### Finding the biaxial strain in the (010) plane that gives Sn2SeS (Pmn2_1) the wanted mean nearest-neighbour distance

Here we search for the biaxial strain in the (010) plane that gives Sn2SeS (Pmn2_1) a mean nearest-neighbour distance of 2.7123 Å, within 0.0003 Å. Each run is a calculation with rev-vdW-DF2 in VASP. For this question, the runs are limited to -3, -1.5, 0, +1.5 and +3 %. Other settings cannot be computed here.

The calculation at 0 % comes first and gives 2.7128 Å.

We are above the target, and one run is not enough to know the direction. So the next run is at −1.5 %, and it gives 2.7164 Å.

The last step went the wrong way, so the next run is at +1.5 %, on the other side. It gives 2.7113 Å.

Neither 0 % nor +1.5 % gets within the tolerance, even though the target of 2.7123 Å lies between their results and no setting lies between them. We take 0 % as the closest, with 2.7128 Å. For a rough idea, a straight line between the two results meets the target at about +0.5 %.